# The Debye temperature of crystals of space group Cmmm and the search for a match

Among 10 crystals of space group Cmmm, we seek one whose Debye temperature is 519 K, within 10 K. Calculations with PBE in VASP check the candidates one at a time. Past calculations have worked out the volume per atom for each of these crystals. The table below collects them.

```
candidate  volume per atom (Å³)
LuTaO4                     13.0
Mg5ZnS6                    17.6
NiAg3                      16.0
Mg5ZnO6                     9.7
NbMo                       16.8
YAlIn2N4                   12.3
LiZr2InNi                  18.5
WMo                        16.0
AgMo3                      16.2
Mg5ZnSe6                   20.6
```

Among crystals of space group Cmmm, a larger volume per atom mostly goes with a lower Debye temperature, according to earlier results. The search uses this to pick the next candidate.

LiZr2InNi comes first. It gives 300 K.

To bring the value up, we need a smaller volume per atom. NiAg3 has 16.0 Å³ and gives 250 K.

Against expectation, NiAg3 moved the value away from the target. The volume per atom is only part of the story. We keep looking. To bring the value up, we need a smaller volume per atom. Mg5ZnO6 has 9.7 Å³ and gives 799 K.

A straight line through the last two results puts the target at a volume per atom of about 12.9 Å³. Of the crystals left, LuTaO4 comes closest, at 13.0 Å³. It gives 445 K.

Fitting a straight line to the last two results gives a volume per atom of about 12.3 Å³. So YAlIn2N4 is next, at 12.3 Å³. Its result is 523 K.

This is the crystal the search was looking for.